Using the unnamed code with PBEsol, we search for the share of Al replaced by Ga at which the mean nearest-neighbour distance of LiAlO2 (R3m) equals 1.7721 Å, allowing 0.0030 Å. Runs can be performed at 0, 33.3, 66.7 and 100 %, but not at any intermediate setting.

At 100 %, the first result is 1.8359 Å. The first run used an end setting of the range and gave a value that is too high, so only settings on one side remain. We therefore continue with 33.3 %, which gives 1.7822 Å. Not far enough yet. Continuing to 0 % gives 1.7701 Å. This matches the target of 1.7721 Å within the tolerance, so the search ends.